Our task is to find, among 8 crystals that contain arsenic, a crystal with a maximum zone-centre phonon frequency without LO shift of 239.75 cm⁻¹, within 10.00 cm⁻¹. Each candidate is calculated in turn with PET-OMat-S, using UPET.

Each candidate's volume per atom is already available from earlier calculations, and the table below sets these values out.

| candidate | structure | volume per atom (Å³) |
|---|---|---|
| TiPbAsN | P3m1 | 20.03 |
| Nb2V2Si4As3P | I4mm | 15.20 |
| InBAsP | R3m | 19.90 |
| Ga5SbAs2P2 | I-4m2 | 23.73 |
| Ga4As3 | R-3m | 19.99 |
| Ga3InSbAs3 | Pmm2 | 26.68 |
| AlGaInAs3 | P3m1 | 25.60 |
| Al4Ga4As3P5 | Cm | 21.87 |

Within crystals that contain arsenic, earlier results show that a lower maximum zone-centre phonon frequency without LO shift is mostly found together with a larger volume per atom, and we let this guide the choice.

1. The search opens with Ga5SbAs2P2, whose calculated maximum zone-centre phonon frequency without LO shift is 334.69 cm⁻¹.
2. Since the result is too high, AlGaInAs3 comes next. Its volume per atom of 25.60 Å³ is larger. The calculation gives 345.00 cm⁻¹.
3. Against the rule of thumb, the result for AlGaInAs3 moved away from the target, so the volume per atom alone does not settle the matter. We proceed with the next step. As the last result is too high, we pick Ga3InSbAs3, whose volume per atom of 26.68 Å³ is larger, and find 244.00 cm⁻¹.

Since this is within the tolerance of the target, this crystal is the one we were looking for.